Using VASP with PBE+D3(BJ), the workflow calculates the density of 13 crystals that contain molybdenum one by one until it finds a value of 8.5 g/cm³, within 0.1 g/cm³.

The table below gives the mean atomic mass of each candidate, which is available before the search begins.

```
candidate,mean atomic mass (u)
ZrW2MoS8 (P-6m2),67.61
ReMoSe4 (P-6m2),99.67
Mo4Te2Se3S3 (P3m1),81.01
Mo2PS2 (R-3m),57.40
Pt2Mo2TeSe4S3 (P3m1),93.48
Mo4Se5S3 (Pm),72.90
WMoTeSe3 (Pmc2_1),107.38
ZrMoTeO8 (P3m1),40.25
TiMoSe2O2 (P-6m2),55.63
WMoSeS3 (Pm),75.82
TiMoTe2Se2 (P-6m2),92.83
MoSeS (Cm),68.99
WMo2Se6 (Cm),94.40
```

In earlier results for crystals that contain molybdenum, crystals whose mean atomic mass is higher mostly have a density that is higher, which serves as a guide for the selection. The search starts with TiMoSe2O2, and the calculation gives 6.2 g/cm³. Since the result lies below the target, a crystal with a higher mean atomic mass is taken next: TiMoTe2Se2, at 92.83 u, which gives 6.9 g/cm³. The result falls short of the target, so the search moves to ReMoSe4, whose mean atomic mass of 99.67 u is higher. It gives 8.5 g/cm³. With this value the crystal meets the requirement, and no further candidates need to be calculated.